Finding the strain along [001] under uniaxial stress that gives AlRu (CsCl type) a target Fermi velocity

We look for the strain along [001] under uniaxial stress at which AlRu (CsCl type) has a Fermi velocity of 5.487 ×10⁵ m/s, within 0.007 ×10⁵ m/s, and run PBE calculations in VASP to find it. For this question, the data set offers runs at -2.4, -1.2, 0, +1.2 and +2.4 % and nowhere else.

We start at +2.4 % and obtain 5.418 ×10⁵ m/s.

The search opens at the extreme setting, and the result falls short of the target. Settings on one side are all that is left, and the next run, at 0 %, yields 5.485 ×10⁵ m/s.

The target, 5.487 ×10⁵ m/s, is reached within the tolerance, and the search stops.